Our question concerns Bi2TeSe2 (R-3m): for which strain along [0001] under uniaxial stress is its minimum direct gap equal to 0.63 eV, within a tolerance of 0.01 eV? We answer it by calculation, using Quantum ESPRESSO 7.5 with rev-vdW-DF2. The calculations can be carried out only at the following settings: 0, +1.2, +2.4 and +3.6 %.

To begin with, we try 0 %, and the result is 0.57 eV.

With the first run at an end of the range and its result too low, the remaining candidates lie on one side. +1.2 % is run next and gives 0.63 eV. The value agrees with the target of 0.63 eV within the tolerance, which concludes the search after two runs.